## Finding the biaxial strain in the (010) plane at which AlGa3As3P (Cm) reaches a target band gap

To find the biaxial strain in the (010) plane that brings the band gap of AlGa3As3P (Cm) to 1.578 eV (tolerance 0.020 eV), we ran a series of GLLB-SC calculations in GPAW. Each structure had been relaxed with r2SCAN before the present calculations. Only the settings 0, +0.8, +1.6 and +2.4 % are accessible in the present set of runs.

Our initial setting of 0 % gives 1.716 eV. +1.6 % was tried next, because the first run, made at the end of the range of settings, gave a value that was too high and left candidates on one side only. It gave 1.400 eV. Linear estimation from the last two results places the target near +0.70 %, so we ran +0.8 %, which yields 1.565 eV. No further settings were tried, as this value falls within the tolerance. The search thus required three runs.